The question addressed here is at which shear strain between [100] and [001] the minimum direct gap of Sc5InN6 (Cmmm) reaches 0.452 eV, within 0.010 eV, and calculations with VASP at the PBE level are used to answer it. Because runs can be performed only at 0, +1.5, +3 and +4.5 %, the discussion that follows is confined to these settings.

The opening run is made at +1.5 % and returns 0.477 eV.

The result exceeds the target, but one run alone does not reveal which way to move, so a further calculation at +3 % follows and gives 0.422 eV. The search ended without a suitable setting. The target of 0.452 eV lies between the results for +1.5 % and +3 %, which are neighbours among the available settings, but neither falls within the tolerance. The closer of the two is +1.5 %, with 0.477 eV, and a straight line between the two results reaches the target at about +2.2 %.